The question to be answered is at which biaxial strain in the (0001) plane the volume per atom of Pt3Se5S (P3m1) reaches 19.513 Å³, within 0.020 Å³. It is answered by calculations with PBE+D3(BJ) in GPAW. The settings at which a calculation may be performed are restricted to 0, +1, +2 and +3 %.

The first run, at 0 %, gives 19.275 Å³. The next setting is fixed by the observation that stretching a crystal usually gives it more volume. As the present value is too low, the run is made at +2 %. It gives 19.511 Å³. The required value, 19.513 Å³, is reproduced within the tolerance, and the search is concluded.